### Which biaxial strain in the (111) plane brings AlAs (zinc blende) to the wanted minimum direct gap

Here is how I looked for the biaxial strain in the (111) plane that brings the minimum direct gap of AlAs (zinc blende) to 1.90 eV, within 0.02 eV. All runs used PBEsol in Elk. Before these calculations, I relaxed the structures with r2SCAN. The setup allows runs at -2, -1, 0, +1 and +2 %, but not at any other setting.

The run at -1 % came first, with 1.96 eV. Too high, but with only one run I couldn't tell which way to move. A second run at +1 % gave 1.69 eV. With the target between the values at -1 % and +1 %, the next setting was 0 %, which gave 1.89 eV. Since that falls inside the tolerance, no further runs were needed. In total it took three runs. Interpolating between the runs, exactly 1.90 eV would be reached at about -0.14 %.